**Pressure as a control parameter for the volume per atom of PtTe2 (CdI2 type)**

The pressure at which the volume per atom of PtTe2 (CdI2 type) reaches 23.801 Å³, within 0.090 Å³, was determined from r2SCAN+rVV10 calculations performed with VASP. No runs are possible at settings other than 0, 1.5, 3 and 4.5 GPa.

The first calculation, performed at 0 GPa, yielded 25.070 Å³. The value obtained so far was too high. Since pressure lowers the volume per atom, the search moved to 3 GPa, which gave 23.788 Å³.

The deviation from the target of 23.801 Å³ is smaller than the tolerance, and the search was stopped at this point. Exactly 23.801 Å³ would be reached at approximately 2.97 GPa, as estimated by interpolation between the runs.